**Which of the crystals of space group P6_3mc has the target volume per atom?**

This search covers 14 crystals of space group P6_3mc. The goal is a volume per atom of 21.18 Å³ within 0.70 Å³, and we calculate candidates one at a time using PBE in the unnamed code. We already have the mean atomic mass for all candidates, as listed below.

| candidate | mean atomic mass (u) |
|---|---|
| Zn3Se2S | 64.4 |
| ZrAl2N3 | 31.2 |
| As | 74.9 |
| SiGeO4 | 27.5 |
| LiMgCl | 22.2 |
| LiCl | 21.2 |
| Cd3Se2S | 87.9 |
| Zn2CdO3 | 48.5 |
| ZnCd2S3 | 64.4 |
| Cd4SeS3 | 78.1 |
| Be3Se2S | 36.2 |
| Sr | 87.6 |
| TiClF | 34.1 |
| Cd2HgSe3 | 110.4 |

To pick the next candidate, it helps that in earlier results for crystals of space group P6_3mc, those with a higher mean atomic mass mostly had a larger volume per atom. The first candidate is LiMgCl, and its volume per atom comes out as 24.27 Å³. Being too high, this points towards a lower mean atomic mass. The candidate LiCl, with a mean atomic mass of 21.2 u, gives 20.95 Å³. That fits the target of 21.18 Å³, so this crystal is the answer.